At which biaxial strain in the (010) plane does the minimum direct gap of WMoTe3S (Imm2) come to 0.592 eV within 0.009 eV? This was determined from a series of rev-vdW-DF2 calculations performed with VASP 6.6.1. Runs are available at -3, -2, -1 and 0 % and at no other settings.

At 0 %, the calculated value is 0.408 eV. An undershoot at the very first run, which used the outermost setting, leaves a single direction open. Moving one step in that direction, to -1 %, gives 0.483 eV. A linear estimate based on the last two points places the target near -2.5 %. We therefore ran at -2 %, the closest setting available, and obtained 0.549 eV. A straight line through the last two runs reaches the target at about -2.7 %. The nearest available setting is -3 %, which gives 0.596 eV. As this falls within the tolerance, the search stops, having taken four runs in total.